Using VASP and SG4, we sought the share of N replaced by As at which the volume per atom of AlN (wurtzite) comes to 22.92 Å³, with a tolerance of 0.60 Å³. The calculations are limited to 0, 16.7, 50, 83.3 and 100 %.

The first run, at 0 %, gives 10.39 Å³. With the first run at an extreme setting and its value too low, the search can only continue to one side. 16.7 % gives 11.86 Å³. Right direction, too short a step. Going on to 50 % gives 15.31 Å³.

The last step went the right way but not far enough, so the next run is at 83.3 %. It gives 19.97 Å³. The step helped but fell short. A run further on, at 100 %, gives 22.74 Å³. That matches 22.92 Å³ within tolerance, so the search stops here, after five runs.